Which of 12 crystals that contain potassium has a minimum direct gap of 6.587 eV, within 0.200 eV? We calculated the minimum direct gap one candidate at a time with GLLB-SC in GPAW. The crystal structures had been relaxed beforehand with r2SCAN.

Below, each candidate is shown with its known mean atomic mass.

```
candidate         structure  mean atomic mass (u)
KScSn2O6               Amm2                    42
K2HfF6                Fm-3m                    41
KCdF3      cubic perovskite                    42
KCaI3                P4/mbm                    92
KSnI3      cubic perovskite                   108
KI                CsCl type                    83
K2PbF6                Fm-3m                    44
Cs2KInI6              Fm-3m                   118
K2AgSbI6              Fm-3m                   107
CsKMgSe2              P-4m2                    71
K2PtBr6               Fm-3m                    84
Rb2KAsF6              Fm-3m                    40
```

The choice is guided by earlier results for crystals that contain potassium, in which a higher mean atomic mass mostly came with a smaller minimum direct gap.

Starting with KCdF3, we obtain 7.999 eV. This is too high, so we turned to a crystal with a higher mean atomic mass: K2PbF6, whose mean atomic mass is 44 u, gives 6.509 eV. This lies within the tolerance around the target of 6.587 eV, so this crystal is the one sought, found after two runs.